The task is to find the biaxial strain in the (11-20) plane that brings the maximum zone-centre phonon frequency without LO shift of GaP (R-3m) to 484 cm⁻¹, within 2 cm⁻¹. Each run is a calculation with r2SCAN+D4 in the unnamed plane-wave code. The allowed settings are -1, 0, +1 and +2 %, and no others.

Start with a run at 0 %. This gives 472 cm⁻¹. The result is below the target. To learn which way the value moves, we run at −1 %. This gives 483 cm⁻¹. That is close enough to 484 cm⁻¹. No further run is needed.